The aim here is to find the shear strain between [100] and [001] at which the band gap of BaSrHf2O6 (P4/mmm) reaches 3.40 eV, within 0.01 eV. This is done with calculations using PBEsol in SIESTA 5.4.2. Calculations can only be carried out at the following settings: 0, +1.5, +3 and +4.5 %.

The search starts at 0 %, where the result is 3.55 eV. Since the first result was too high and it came from the setting at the very end of the range, the search had to move in the only direction left. This led to +3 %, which gave 3.40 eV. With this value inside the tolerance, the search is finished.